To find the biaxial strain in the (001) plane for which the mean nearest-neighbour distance of Si3Ge (P2/m) is 2.375 Å (within 0.001 Å), I ran a series of PBEsol calculations in GPAW. Only 0, +0.8, +1.6 and +2.4 % can be used as settings.

The first run, at 0 %, gives 2.361 Å. At this point the result was too low. It is known that stretching a crystal usually moves its atoms apart, so the next run used +1.6 % and gave 2.370 Å. Drawing a straight line through the two most recent results puts the target at roughly +2.49 %. The nearest setting I can use is +2.4 %. It gives 2.375 Å. That is close enough to the target of 2.375 Å, and no further runs were needed.